## Share of Lu replaced by Ti required for a target Poisson's ratio in LuN (rock salt)

The target is a Poisson's ratio of 0.1871 for LuN (rock salt), within 0.0030, and the setting to be found is the share of Lu replaced by Ti. All runs use PBEsol in VASP. Calculations can be run only at the following settings: 0, 25, 50, 75 and 100 %.

At 50 %, the first calculation gives 0.1955. That is above the target, but one point does not tell which way to go. A run at 75 % gives 0.2141. Since the last step made things worse, the next run is at 25 %, on the opposite side. The result is 0.1821. The target of 0.1871 falls between the results of neighbouring settings 25 % and 50 %. Neither of these is within the tolerance, and there is no setting in between, so the search stops here. The closer of the two is 25 %, with 0.1821. On a straight line between the two results, 0.1871 would be reached at about 34 %.